Screening crystals of space group I-4 for a given lattice parameter a

The question is which of 13 crystals of space group I-4 reaches a lattice parameter a of 4.83 Å, with a tolerance of 0.04 Å. r2SCAN+SOC calculations in the unnamed code test one candidate at a time.

Already available for each candidate is its mean atomic mass, as follows.

```
candidate    mean atomic mass (u)
MgSi2GeN4                      26
GaAgSnS4                       61
In2CuAgS4                      66
LiGaSnS4                       46
ZnCuAgSnS4                     60
GaCu2BSe4                      65
Cu2ZnSnSe4                     78
TlCu2BSe4                      82
ZrHf2TiO8                      52
LiCuHgPbTe4                   124
In2CuAgSe4                     90
MgCuAgSiSe4                    67
In2AgAuS4                      83
```

For crystals of space group I-4, earlier results show that the lattice parameter a is mostly larger when the mean atomic mass is higher, so the next candidate is chosen with that in mind.

The first calculation, for In2AgAuS4, gives 5.84 Å. The result is too high. Next is MgSi2GeN4, whose mean atomic mass is lower at 26 u, and it gives 4.82 Å. Its result matches the target of 4.83 Å within the tolerance, and the search stops after two runs.